**Tuning the band gap of SrC2 (I4/mmm) by strain along [110] under uniaxial stress**

Calculations with PBEsol in SIESTA were used to determine the strain along [110] under uniaxial stress for which SrC2 (I4/mmm) reaches a band gap of 1.433 eV, within 0.009 eV. Calculations are available only at -3, -1.5, 0, +1.5 and +3 %, so the answer is limited to these settings.

Starting at 0 %, we obtain 1.353 eV. As the result is too low and the direction is not yet known, a second run at +1.5 % followed, giving 1.396 eV.

The last two runs, joined by a straight line, suggest roughly +2.8 %, and the nearest setting we could use, +3 %, yields 1.436 eV. This is within the tolerance, which ends the search after three runs.